## The minimum direct gap across crystals that contain bismuth and the crystal closest to a target

We search 14 crystals that contain bismuth for a minimum direct gap of 2.880 eV, within 0.100 eV, calculating one candidate after another with PBE in VASP.

For each candidate, the formation energy is already known from earlier calculations, as listed here.

```
candidate   structure  formation energy (eV/atom)
BiSeI            Pnma                       −0.48
LuTa2BiSe8         Cm                       −0.67
LuAl2BiO6         R32                       −2.67
MgBiSbSe4        C2/m                       −0.59
NbPb2BiO6        Amm2                       −1.68
Rb2LiBiCl6     P4/mmm                       −1.54
LaAl2BiO6       P-3m1                       −2.51
Ba2Bi2O5       P2_1/c                       −1.94
Rb3BiSbCl9       P3m1                       −1.45
NaBiSeS        I4_1md                       −0.70
BiF3             Pnma                       −2.44
Bi2SO2         I4/mmm                       −0.95
B3BiO6             C2                       −2.17
La2Al3BiO9       Cmmm                       −2.88
```

The choice follows a trend seen for crystals that contain bismuth. Earlier results show that a higher formation energy mostly comes with a smaller minimum direct gap.

1. Starting with B3BiO6, we get 4.248 eV.
2. Too high. We move to a higher formation energy and take Rb3BiSbCl9, with −1.45 eV/atom, which gives 2.844 eV.

The search stops with this crystal, since it is the one we were looking for.